At which pressure does the maximum zone-centre phonon frequency without LO shift of B6P (R-3m) reach 1066.4 cm⁻¹, within 2.0 cm⁻¹? Calculations with PBE in VASP answer this. Keep in mind that the crystal can be computed at 0, 1.5, 3 and 4.5 GPa only.

We start at 0 GPa. The result is 1042.4 cm⁻¹. Next comes 1.5 GPa, which gives 1052.0 cm⁻¹. It is chosen because the first run, made at the extreme setting, gave a value that was too low, so only settings on the opposite side are left to try. The result improved without reaching the target. Continuing in the same direction to 3 GPa yields 1061.5 cm⁻¹. Since the last step helped but fell short, the next run goes further, to 4.5 GPa, and gives 1070.7 cm⁻¹. Since 3 GPa and 4.5 GPa are neighbouring settings whose results enclose the target of 1066.4 cm⁻¹, and neither result falls within the tolerance, no available setting meets the target. We report 4.5 GPa, which comes closest with 1070.7 cm⁻¹. A straight line between the two results puts the target at about 3.8 GPa.